Finding the right pressure for a target density of Si4SnC5 (I-4)

We want to find the pressure at which Si4SnC5 (I-4) has a density of 4.466 g/cm³, to within 0.010 g/cm³. The calculations use PET-OMat-S in UPET. Only the settings 0, 3, 6 and 12 GPa can actually be computed here.

A first run at 0 GPa comes out at 4.216 g/cm³. We are too low at the moment. Recall that pressure raises the density. Following that, we try 6 GPa next, which gives 4.345 g/cm³.

From a linear estimate, the target should lie near 11.6 GPa. The closest setting available is 12 GPa, giving 4.462 g/cm³. This is within the tolerance, and no further runs are needed.

For reference, every run from this section is collected in the following table, from first to last.

\begin{tabular}{lr}
\hline
pressure (GPa) & density (g/cm³) \\
\hline
0 & 4.216 \\
6 & 4.345 \\
12 & 4.462 \\
\hline
\end{tabular}